Finding the strain along [110] under uniaxial stress that gives BeO (P4_2/mnm) the wanted volume per atom

I looked for the strain along [110] under uniaxial stress that brings the volume per atom of BeO (P4_2/mnm) to 7.185 Å³, within 0.009 Å³, using MS0 in VASP. Only -2, -1, 0, +1 and +2 % are available as settings for the runs, so intermediate values can't be checked directly.

At 0 %, the first calculation comes out at 7.090 Å³. The current value is too low, and stretching a crystal usually gives it more volume. That makes +1 % the sensible next step. It gave 7.135 Å³. A straight-line fit to the last two runs points to about +2.1 %. The nearest setting is +2 %, with a result of 7.180 Å³. This one is inside the tolerance, which ends the search.